### A step-by-step search among crystals of four elements for a target Young's modulus

The target is a Young's modulus of 91 GPa, with a tolerance of 7 GPa. There are 12 crystals of four elements to choose from. We calculate them one at a time, with SevenNet-0 in SevenNet.

The next table shows one known value per candidate. It is the formation energy, taken from earlier calculations.

| candidate | formation energy (eV/atom) |
|---|---|
| Y3Al3In2N8 (Cm) | −0.9439 |
| AlB4As4N (R3m) | −0.2304 |
| Na2MnZnSb2 (P-4m2) | −0.2315 |
| La3TiAl2O9 (P-3m1) | −3.2898 |
| AlAgSeO (R3m) | −1.0980 |
| LuAl2BiO6 (R3) | −2.7144 |
| Al2Ga4Sb3P3 (P-4m2) | −0.2706 |
| Y3InP2N2 (P4/mmm) | −0.9611 |
| ScAlIn2O4 (P-3m1) | −2.2311 |
| Li2Ga2TeO3 (C2) | −1.5665 |
| Ba2Hf2SO5 (I4/mmm) | −3.0596 |
| BaIn2AuGe (I4mm) | −0.4995 |

Earlier results for crystals of four elements show a trend. Those with a higher formation energy mostly have a lower Young's modulus. We use this to guide our choice. Let us begin with Ba2Hf2SO5. Its Young's modulus is 203 GPa. The result is above what we want. We turn to AlAgSeO, which has a higher formation energy of −1.0980 eV/atom. Its calculation gives 45 GPa. A linear estimate from the last two results places the target near a formation energy of −1.6691 eV/atom. The closest remaining candidate is Li2Ga2TeO3, at −1.5665 eV/atom, giving 43 GPa. This step did not help. The result for Li2Ga2TeO3 went the wrong way. The formation energy is only a rough guide. So we keep searching. As the result falls short of the target, we turned to ScAlIn2O4, whose formation energy is lower (−2.2311 eV/atom). The calculated value is 93 GPa. Here we have found the crystal we were looking for. No more candidates need checking.